Calculations with PBE+D3(BJ) in VASP were used to determine the biaxial strain in the (0001) plane at which the effective hole mass of AlGa2InSe4 (P3m1) reaches 0.242 mₑ, within 0.010 mₑ. No settings other than -2, -1, 0, +1 and +2 % were considered in the calculations.

The value obtained in the first run, at 0 %, is 0.281 mₑ.

The value is too high. Since one run does not show which way to go, a second run is made at +1 %. It gives 0.236 mₑ.

The deviation from the target is within the tolerance. The search was therefore closed.